Screening crystals of space group R3c for a target band gap

Task: find which of 8 crystals of space group R3c has a band gap of 2.42 eV, within 0.10 eV. Band gap is calculated one candidate at a time with PBEsol in SIESTA 5.4.2. Crystal structures were relaxed beforehand with r2SCAN.

Known mean atomic mass for all candidates is listed below.

```
candidate,mean atomic mass (u)
AlGaO3,29
Na3AsSe3,54
NaNbO3,33
RuBiO3,72
AlInO3,38
ZnSiO3,28
TiRuO3,39
ScAlO3,24
```

In earlier results for crystals of space group R3c, the mean atomic mass and the band gap mostly move in opposite directions. A candidate with a higher mean atomic mass is therefore expected to have a smaller band gap.

ZnSiO3 is calculated first and gives 3.88 eV. The result is above target. Next is AlInO3, with a higher mean atomic mass of 38 u, giving 2.40 eV. The target is met within the tolerance, and this crystal ends the search.